Finding the biaxial strain in the (0001) plane that gives ScAu2BiO4 (P-3m1) a chosen density

We look for the biaxial strain in the (0001) plane that gives ScAu2BiO4 (P-3m1) a density of 9.175 g/cm³, to within 0.020 g/cm³. Each run is an r2SCAN calculation in VASP. Each run must use one of the listed settings. These are -1.5, -0.75, 0, +0.75 and +1.5 %.

At 0 %, the first run gives 9.255 g/cm³.

Here the result is too high. It is known that stretching a crystal usually lowers its density. Following this, we try +0.75 %. It yields 9.169 g/cm³.

It meets the tolerance. In total the search took two runs.

An interpolation between runs suggests exactly 9.175 g/cm³ at roughly +0.698 %.